Using r2SCAN+D3(BJ) calculations in GPAW 26.7.0, one crystal at a time, we look among 13 sheets that contain iodine for an electron affinity of 3.714 eV, within 0.080 eV. The table below lists, for each candidate, the band gap obtained in earlier calculations.

```json
[
  {"candidate": "BiSbI6", "form": "3 layers", "band gap (eV)": 2.306},
  {"candidate": "SnPbI6", "form": "2 layers", "band gap (eV)": 1.059},
  {"candidate": "SbAsI6", "form": "single layer", "band gap (eV)": 2.291},
  {"candidate": "CuI", "form": "turned 180°, I over a hollow", "band gap (eV)": 2.332},
  {"candidate": "PbI2", "form": "parallel, I over a deeper I", "band gap (eV)": 2.849},
  {"candidate": "GeI2", "form": "single layer", "band gap (eV)": 2.443},
  {"candidate": "SbI3", "form": "2 layers", "band gap (eV)": 2.373},
  {"candidate": "BiIO", "form": "2 layers", "band gap (eV)": 1.921},
  {"candidate": "Mg4I5Br3", "form": "single layer", "band gap (eV)": 4.423},
  {"candidate": "HgI2", "form": "single layer", "band gap (eV)": 2.301},
  {"candidate": "CdI2", "form": "4 layers", "band gap (eV)": 2.787},
  {"candidate": "Cd2I3Cl", "form": "3 layers", "band gap (eV)": 2.480},
  {"candidate": "ZrIN", "form": "2 layers", "band gap (eV)": 1.738}
]
```

For sheets that contain iodine, earlier results indicate that band gap and electron affinity mostly run against each other. A larger band gap tends to mean a smaller value of electron affinity, and we let this steer the search.

We start with CdI2, for which the calculation gives 3.821 eV. We are above the target and therefore move to a larger band gap. For PbI2, at 2.849 eV, we find 3.732 eV. The result meets the condition, so this is the crystal sought, found after two runs.